## Screening crystals of four elements for a specified density

Calculations with vdW-DF-C09 in SIESTA are used to find, among 9 crystals of four elements, one whose density equals 6.5 g/cm³ within 0.2 g/cm³. One candidate is calculated at a time. Listed below is the mean atomic mass of each candidate, which is known beforehand.

```
candidate   structure  mean atomic mass (u)
GeSbAsSe4         R3m                    84
Al2GaInO6       P-3m1                    33
K2TaNbO6         P4mm                    45
Ba2SrHf3O9       Cmmm                    69
Ti4AlMo2Sn       R-3m                    66
InB3SbN3         Pmm2                    39
VInSi2O8        I-4m2                    29
AlBPN           P-6m2                    21
TaWTe3S          P3m1                   130
```

The search draws on a tendency seen in earlier results for crystals of four elements, where those with a higher mean atomic mass mostly also have a higher density.

1. InB3SbN3 is taken first. Its density comes out as 3.4 g/cm³.
2. Too low, so the search moves to a higher mean atomic mass. GeSbAsSe4, with 84 u, gives 5.9 g/cm³.
3. This result is too low. A crystal with a higher mean atomic mass is therefore next. This is TaWTe3S, with a mean atomic mass of 130 u. It gives 9.2 g/cm³.

The search closes here without a result. According to the results collected and the rule used to guide the search, a crystal meeting the aim would have a mean atomic mass from 84 u to 130 u, and no untried candidate lies in this range. The closest approach, 5.9 g/cm³, belongs to GeSbAsSe4.